Among 12 crystals that contain zinc, one is sought whose maximum zone-centre phonon frequency without LO shift equals 450.2 cm⁻¹ to within 6.0 cm⁻¹. Candidates are calculated one by one with Stillinger-Weber in LAMMPS 22 Jul 2025.

The candidates and their known mean atomic masses are listed here.

| candidate | structure | mean atomic mass (u) |
|---|---|---|
| ZnCd4Te3Se2 | R3m | 106 |
| ZnHg2S3 | P3m1 | 94 |
| Zn3HgSe4 | Pm | 89 |
| Zn3Cd2TeSe4 | Imm2 | 86 |
| ZnHg3Se4 | Amm2 | 123 |
| Zn4Te3Se | Pmm2 | 90 |
| Zn5CdSeS5 | P3m1 | 57 |
| ZnCd3S4 | P-43m | 66 |
| ZnCd2Hg2Se5 | Imm2 | 109 |
| Zn2Cd2Te3Se | P3m1 | 102 |
| Zn7Te2Se2S3 | Imm2 | 69 |
| Zn2Cd3Se3S2 | Cm | 77 |

Among crystals that contain zinc, a higher mean atomic mass has mostly gone with a lower maximum zone-centre phonon frequency without LO shift in earlier results. The choice of candidates follows this.

The first candidate is Zn2Cd3Se3S2. Its maximum zone-centre phonon frequency without LO shift comes out as 424.8 cm⁻¹. The result falls short of the target. The next candidate should have a lower mean atomic mass, and Zn7Te2Se2S3, at 69 u, is chosen. It yields 449.3 cm⁻¹. The result matches the target of 450.2 cm⁻¹ within the tolerance. This crystal is the one looked for.